Selecting from crystals of three elements by minimum direct gap

Using PBE in CP2K, we calculate the minimum direct gap of 15 crystals of three elements one at a time until we find one that reaches 1.753 eV within 0.200 eV.

From earlier calculations we already know the formation energy of each candidate, as listed in the following table.

\begin{tabular}{lrr}
\hline
candidate & structure & formation energy (eV/atom) \\
\hline
NaScF4 & R-3m & -3.5100 \\
ScBiN2 & C2/m & -0.4244 \\
Al5Bi2Sb3 & R3m & -0.0718 \\
NaHF2 & R-3m & -2.2342 \\
Mg5ZnO6 & Cmmm & -2.4561 \\
HfTi3O8 & Pm & -3.1418 \\
HfTiS4 & I4\_1/amd & -1.2246 \\
TiGeO3 & Amm2 & -2.1809 \\
YGa4N5 & Immm & -0.2365 \\
Si2Ge3C5 & Cm & 0.2785 \\
LaTaO4 & I-4m2 & -3.1305 \\
ZnSnO3 & Pnma & -1.3340 \\
Ba2IN & R-3m & -1.0944 \\
ZrHfO4 & P2\_1 & -3.5287 \\
ZrHf2O6 & P-3m1 & -3.4812 \\
\hline
\end{tabular}

Among crystals of three elements, a higher formation energy has mostly gone together with a smaller minimum direct gap in earlier results. We use this trend to decide which candidate to try next. Beginning with ZrHfO4, we find a minimum direct gap of 3.742 eV. This is too high, so a crystal with a higher formation energy is chosen next: TiGeO3, with a formation energy of -2.1809 eV/atom. It gives 2.407 eV. By a linear estimate from the last two results, the target should lie at a formation energy of about -1.5206 eV/atom. The candidate left that comes nearest is ZnSnO3, with -1.3340 eV/atom, and its result is 0.916 eV. At this point the search can go no further. The rule we have followed, together with what the calculations have shown, puts the formation energy of the wanted crystal somewhere between -2.1809 eV/atom and -1.3340 eV/atom, yet none of the remaining candidates lies there. Of everything computed in the three runs, the value for TiGeO3 came closest, at 2.407 eV.